We sought the biaxial strain in the (0001) plane at which the volume per atom of TaNb3Co8 (R3m) reaches 12.984 Å³ within 0.030 Å³, using PET-OMat-S calculations in UPET 0.3.1. Calculations are available only at the following settings: -2, -1, 0, +1 and +2 %.

The first setting, 0 %, gives a value of 12.641 Å³.

Because stretching a crystal usually gives it more volume, a value that is too low indicates on which side the target lies. The next run was therefore made at +1 % and yielded 12.817 Å³.

The straight line through the last two points meets the target at roughly +1.9 %. We therefore ran +2 %, the nearest available setting, and obtained 12.995 Å³.

This agrees with the target of 12.984 Å³ within the tolerance, and the search ends after three runs.